# Adjusting pressure to reach a target volume per atom in Ru2Mo2CN3 (P3m1)

The question is: what pressure brings the volume per atom of Ru2Mo2CN3 (P3m1) to 9.662 Å³, to within 0.020 Å³? The calculations use PET-OMAD-S in UPET. For this question, the set of allowed settings is fixed: 0, 4, 8 and 12 GPa.

The first run, at 0 GPa, gives 10.131 Å³.

At this point the result is too high. It is known that pressure lowers the volume per atom. Applying this, the next setting is 8 GPa, and the run gives 9.798 Å³.

A linear estimate from the last two runs puts the target near 11.3 GPa. We use the closest available setting, 12 GPa. It gives 9.652 Å³.

This is within the tolerance, so the search ends.

All runs from this section are collected in the following table, in the order they were carried out.

```
pressure (GPa)  volume per atom (Å³)
0                             10.131
8                              9.798
12                             9.652
```